Using SCAN in GPAW, I search for the shear strain between [110] and [001] at which the mean nearest-neighbour distance of Ge (diamond) equals 2.4548 Å, within 0.0010 Å. The settings at which I am able to carry out runs are 0, +1.2, +2.4 and +3.6 %.

A run at 0 % comes first, and it yields 2.4579 Å.
At the extreme setting I started from, the result was too high. With just one direction left open, +1.2 % is next, and it gives 2.4512 Å.
The search ends without a match. 0 % and +1.2 % are neighbouring settings whose results bracket 2.4548 Å, yet both miss the tolerance. I report 0 % as the closest, at 2.4579 Å, and a linear interpolation puts the target near +0.6 %.